At which pressure does LaFeO3 (cubic perovskite) reach a maximum atomic spin moment of 2.378 μB, within 0.006 μB? PBEsol calculations in VASP answer this. The search is restricted to the settings 0, 1.5, 3 and 6 GPa.

The first run, at 0 GPa, gives 2.423 μB. With the extreme setting the value is too high, which leaves settings on one side only. 3 GPa comes next and gives 2.348 μB.

Drawing a straight line through the last two results gives roughly 1.8 GPa. The closest setting, 1.5 GPa, yields 2.379 μB. The target of 2.378 μB is met within the tolerance, and the search stops here.